Calculations with PBEsol, run in Quantum ESPRESSO 7.5, were used to find the biaxial strain in the (001) plane that brings the c-axis Drude plasma energy of ScAs (rock salt) to 3.10 eV, allowing a deviation of 0.01 eV. For this question the available runs cover -2.4, -1.2, +1.2 and +2.4 % only.

The first run, at −1.2 %, gives 3.20 eV. That is above the target, but one run alone does not reveal the direction to take. A second run at +2.4 % yields 3.08 eV. The results at −1.2 % and +2.4 % enclose the target. The run at +1.2 %, which lies between them, comes out at 3.10 eV. With this the result falls inside the tolerance, so no further runs are needed.